The biaxial strain in the (001) plane required for the density of Ge5Sn (P2/m) to reach 5.17 g/cm³, within a tolerance of 0.01 g/cm³, is located by a series of GFN1-xTB runs in tblite 0.8.0. The accessible settings were limited to -1.2, 0, +1.2 and +2.4 %, and no intermediate values were considered.

At +2.4 %, a value of 5.08 g/cm³ is obtained. The current value was too low. Given that stretching a crystal usually lowers its density, a run at +1.2 % was carried out, and 5.16 g/cm³ was found. The tolerance is therefore satisfied, and the search was completed after two runs.